At which biaxial strain in the (001) plane does the volume per atom of PaYO4 (I4_1/amd) come to 12.9 Å³, to within 0.1 Å³? This is answered here by PBEsol calculations using the unnamed plane-wave code. No settings other than 0, +1.5, +3 and +4.5 % are available for runs.

The first run, at 0 %, gives 12.6 Å³. The current value being too low, the next setting is taken on the side indicated by the fact that stretching a crystal usually gives it more volume. At +1.5 %, 12.9 Å³ is found. The result agrees with the target, 12.9 Å³, to within the tolerance. The search is therefore stopped.